## Search among crystals that contain lead for a specified volume per atom

For 12 crystals that contain lead, the volume per atom is computed one by one with WC using SIESTA 5.4.2, until a value of 12.613 Å³ within 0.700 Å³ is found.

The candidates are listed below together with their known mean atomic mass.

```
candidate      structure  mean atomic mass (u)
Pb4TeSe2S           Pmm2                143.30
BaPbH6              R-3m                 43.82
SrPbO2            P4/mmm                 81.70
Zr2SnPb3O9            Pm                 71.12
MgPbS2               R3m                 73.91
TiPb2O4           I4/mmm                 75.18
ZrTaPb2O6         P4/mmm                 78.26
SnPb3S4             Pmm2                108.57
Ge3SnPb2           I-4m2                125.17
Au2SnPbO4          P-3m1                 97.98
PbCO3               Pnma                 53.44
Zn2Pb       antifluorite                112.65
```

Among crystals that contain lead, those with a higher mean atomic mass have mostly been found to have a larger volume per atom as well. The choice is guided accordingly.

A first calculation is made for PbCO3, giving 13.316 Å³.

As the value lies above the target, BaPbH6 is selected, having a lower mean atomic mass of 43.82 u. It gives 13.070 Å³.

BaPbH6 meets the target with 13.070 Å³, after two runs.